This memo tracks a search on La2Zn3Pd4Ge3 (P6/mmm). The share of Pd replaced by Ni is varied until the Young's modulus is 93 GPa within 1 GPa. All runs use PET-OMat-S in UPET. Runs are possible at 0, 25, 50, 75 and 100 % only.

Run 1 at 75 % gives 105 GPa. Above target. We try 25 % to learn which way to move. It gives 96 GPa. The last two points, joined by a straight line, hit the target near 8 %. Next run: 0 %. Result: 93 GPa. That meets the target of 93 GPa within the tolerance. No further runs are needed.